**Finding the biaxial strain in the (100) plane for a target mean nearest-neighbour distance in CuBSe2 (I-42d)**

For CuBSe2 (I-42d), the biaxial strain in the (100) plane is varied until the mean nearest-neighbour distance reaches 2.118 Å, within 0.002 Å. Each value comes from HISS+SOC in the unnamed code. Runs are only possible at the settings -4.5, -3, -1.5 and 0 %.

The search begins at -3 %, with a result of 2.129 Å.

So far the result is too high. It is known that stretching a crystal usually moves its atoms apart, so -4.5 % is the next setting to try. It gives 2.119 Å. With 2.119 Å at -4.5 %, the target of 2.118 Å is reached after two runs.